**Notes on share of Zr replaced by Hf and the target distance to the site's neighbours of ZrGa2 (Cmmm)**

Question: at which share of Zr replaced by Hf does the distance to the site's neighbours of ZrGa2 (Cmmm) reach 2.9254 Å, within 0.0006 Å? Calculations with PBEsol in VASP are used to find out. Calculations are limited to 0, 8.33, 12.5 and 25 %.

At 8.33 % the result is 2.9151 Å. With the value below target, the next run goes to 25 % to see the trend. It gives 2.9139 Å.

The result moved the wrong way. At 0 %, on the other side, it is 2.9256 Å. That meets the target: 0 %, with 2.9256 Å, after three runs. Between the runs, the exact value of 2.9254 Å would be hit at roughly 0.16 %.